**Which biaxial strain in its plane gives WMoSe4 (single layer) the minimum direct gap we want**

Take WMoSe4 (single layer). Which biaxial strain in its plane gives it a minimum direct gap of 1.514 eV, to within 0.002 eV? We'll find out by running optB86b-vdW in VASP. We didn't relax the structures in this step. They'd been relaxed with PBE before. Runs are possible at -1.6, -0.8, 0, +0.8 and +1.6 %. That's the full list.

Start with +0.8 %. It comes out at 1.401 eV. We're below the target. Which way to move? One run can't say. So we try -0.8 %, and get 1.514 eV. That is inside the tolerance. We end the search after two runs.